The task: among 16 crystals of space group Pna2_1, find one whose band gap is 1.934 eV, within 0.200 eV. We run HSE06@PBE in GPAW for one crystal at a time. The geometry of each crystal was relaxed earlier, using PBEsol. Here is the mean atomic mass of each candidate. These values are already known.

```
candidate  mean atomic mass (u)
NaGaO2                     31.2
LiInSe2                    69.9
ZnCl2                      45.4
InAlN2                     42.5
NbPO4                      31.3
SiO2                       20.0
ZnSiN2                     30.4
ZnSnN2                     53.0
LiGaO2                     27.2
MgSiAs2                    50.6
MgGeN2                     31.2
MgSnN2                     42.8
MgSiP2                     28.6
MgGeAs2                    61.7
MgGeP2                     39.7
AlAgO2                     41.7
```

Among crystals of space group Pna2_1, a higher mean atomic mass mostly goes with a smaller band gap, according to earlier results. That helps us pick the next candidate. We start with LiGaO2. The result is 5.025 eV. That is too high. So next we pick a crystal with a higher mean atomic mass: MgSiAs2, at 50.6 u. It gives 2.050 eV. The search is over after two runs: this crystal is the one we were looking for.